### Dependence of the density of Si2CN4 (Aea2) on biaxial strain in the (001) plane

This search addresses the biaxial strain in the (001) plane at which Si2CN4 (Aea2) attains a density of 2.217 g/cm³ (tolerance 0.008 g/cm³), using UPET at the PET-MAD-S 1.6 level. Runs could be performed at -2.4, -1.2, 0, +1.2 and +2.4 % only.

A value of 2.234 g/cm³ results from the initial calculation at 0 %. The current value was too high. Given that stretching a crystal usually lowers its density, a run at +1.2 % was carried out, and 2.193 g/cm³ was found. No setting meets the tolerance. The neighbouring settings 0 % and +1.2 % give results either side of the target of 2.217 g/cm³, but neither lies close enough. The nearer is 0 %, with 2.234 g/cm³, and a straight line between the two results reaches 2.217 g/cm³ at about +0.5 %.